Calculations with PBEsol in GPAW are used to find the biaxial strain in the (010) plane that gives MnCoNiPd (Pmm2) a density of 9.32 g/cm³, with a tolerance of 0.01 g/cm³. Runs are available at -1, 0, +1 and +2 % and at no intermediate or further settings.

The run at 0 % is the first and gives 9.47 g/cm³. It is known that stretching a crystal usually lowers its density. With the current value too high, this points to +2 % as the next setting. The run gave 9.32 g/cm³. This is sufficiently close to the target of 9.32 g/cm³, so the search ends after two runs.